# Determination of the strain along [001] under uniaxial stress at which B2AsN (P-4m2) attains a prescribed density

For B2AsN (P-4m2), the strain along [001] under uniaxial stress is sought at which a density of 4.918 g/cm³ is obtained, with a tolerance of 0.005 g/cm³. All runs were carried out with HSE06 in VASP. Runs can be carried out at -1.6, -0.8, 0, +0.8 and +1.6 % and at no other settings.

The initial run is performed at −0.8 % and gives 4.895 g/cm³. It is known that stretching a crystal usually lowers its density. With the value so far too low, −1.6 % was therefore calculated next, giving 4.917 g/cm³. This is within the tolerance of the target, 4.918 g/cm³, and the search was ended after two runs.